## A screen of crystals that contain lithium for a chosen band gap

This search looks among 14 crystals that contain lithium for one whose band gap equals 6.76 eV, within 0.20 eV. Candidates are calculated one after the other with PBEsol in VASP 6.6.1. For each candidate, the formation energy is already known from previous calculations and is listed below.

| candidate | formation energy (eV/atom) |
|---|---|
| LiAuSn (P6_3/mmc) | -0.464 |
| CaLi2GeO4 (I-42m) | -2.351 |
| LiYTe2 (R-3m) | -1.311 |
| Li2ZrF6 (P-31m) | -3.445 |
| Li2SiSnCO7 (P2_1/m) | -2.069 |
| Li2NbSbSe6 (R-3) | -0.514 |
| LiVCl4 (I4_1md) | -1.426 |
| Li7TaO6 (R3) | -2.268 |
| Li4MoO4 (I4/m) | -1.949 |
| LiNbBr6 (R-3) | -1.167 |
| LiFe6Si4 (R-3m) | -0.428 |
| Li2Ag2TeSe (P4mm) | -0.576 |
| Li6HS2I (C2) | -1.038 |
| LiMg2AlSe4 (I-42m) | -1.135 |

Among crystals that contain lithium, a higher formation energy has mostly gone with a smaller band gap in earlier results. This trend guides the choice of candidates.

For the first candidate, LiFe6Si4, the calculation gives 0.00 eV. To bring the value up, the next candidate should have a lower formation energy. The choice is CaLi2GeO4, at -2.351 eV/atom, which gives 4.21 eV. The result is below the target. The search therefore moves to a crystal with a lower formation energy, Li2ZrF6 (-3.445 eV/atom), which gives 6.82 eV. This crystal is the one that was looked for, so the search ends here.